# In2Au (antifluorite): finding the biaxial strain in the (111) plane that gives the wanted density

Our target is a density of 9.895 g/cm³ for In2Au (antifluorite), within 0.010 g/cm³. We vary the biaxial strain in the (111) plane and calculate each setting with PET-MAD-S 1.6 in UPET. At present the workflow accepts just the settings 0, +1, +2 and +3 %.

We begin with a run at 0 %, which gives 9.973 g/cm³.

The last run leaves the value too high. It is known that stretching a crystal usually lowers its density. Accordingly, the next run takes +2 %, giving 9.805 g/cm³.

A straight line through the last two runs reaches the target at about +0.9 %. The nearest available setting is +1 %, and it gives 9.893 g/cm³.

The result matches 9.895 g/cm³ within the tolerance, and the search stops after three runs.

The following table collects every run from the steps above in the order we carried them out.

| strain (%) | density (g/cm³) |
|---|---|
| 0 | 9.973 |
| 2 | 9.805 |
| 1 | 9.893 |